I search 10 crystals of space group Fmmm for a Fermi velocity of 4.64 ×10⁵ m/s ± 0.10 ×10⁵ m/s, calculating one candidate after another with PBE in FLEUR. I used structures that had already been relaxed with PBEsol.

Below, I list the known mean atomic mass of every candidate.

| candidate | mean atomic mass (u) |
|---|---|
| Nb2F | 68.3 |
| TaW2 | 182.9 |
| Ta2F | 127.0 |
| AgW2 | 158.5 |
| TiMo2 | 79.9 |
| AgRe2 | 160.1 |
| ReW2 | 184.6 |
| Nb2W | 123.2 |
| NbMo2 | 94.9 |
| Ta2W | 181.9 |

I rely on a trend from earlier results for crystals of space group Fmmm: those whose mean atomic mass is higher mostly have a Fermi velocity that is higher.

My first run is for Nb2W. The Fermi velocity is 5.74 ×10⁵ m/s. The result is above the target. Next is TiMo2, whose mean atomic mass is lower at 79.9 u. It gives 4.67 ×10⁵ m/s. That puts it within the tolerance of the target, so this is the crystal sought, found after two runs.